In this exercise we look for the biaxial strain in the (0001) plane at which AlGaInN3 (P3m1) has a minimum direct gap of 0.632 eV, within 0.007 eV. The calculations are done with PBEsol in VASP. We are restricted to the settings 0, +0.75, +1.5 and +2.25 %, and no other runs can be performed.

Starting at 0 %, we find 0.498 eV. With the first setting taken from one end of the range, the value it gives is too low, and so the search can only continue in one direction. Moving on to +0.75 %, we obtain 0.552 eV. Since the last step helped but fell short, we go on to +1.5 %, which gives 0.597 eV. A straight line through the last two runs reaches the target at about +2.08 %. The nearest available setting is +2.25 %, and it gives 0.635 eV. The result lies within the tolerance, and the search for 0.632 eV is complete after four runs.